# Finding a crystal with a set density of states near the Fermi level among crystals with the cubic perovskite structure

Goal: find among 12 crystals with the cubic perovskite structure a crystal whose density of states near the Fermi level is 0.174 states/eV per atom, within 0.008 states/eV per atom. Each candidate was calculated separately with LDA (VWN) in FLEUR. The structures used here had been relaxed beforehand with r2SCAN. We used the known mean atomic mass of the candidates, listed here.

```
candidate  mean atomic mass (u)
YCuO3                     40.09
LuCuO3                    57.30
BaTaO3                    73.26
RbHgBr3                  105.15
BaScO3                    46.06
KHgBr3                    95.88
TlHgBr3                  128.94
BaMoO3                    56.26
NaHgBr3                   92.66
BaWO3                     73.83
BaNbO3                    55.65
LaCuO3                    50.09
```

We used a trend from earlier results for crystals with the cubic perovskite structure: those with a higher mean atomic mass mostly have a lower density of states near the Fermi level.

1. First calculated was RbHgBr3, with a density of states near the Fermi level of 0.188 states/eV per atom.
2. Too high. The next candidate, TlHgBr3, had a higher mean atomic mass of 128.94 u and came out at 0.175 states/eV per atom.

It was within the tolerance, so this crystal was the one sought and the search stopped.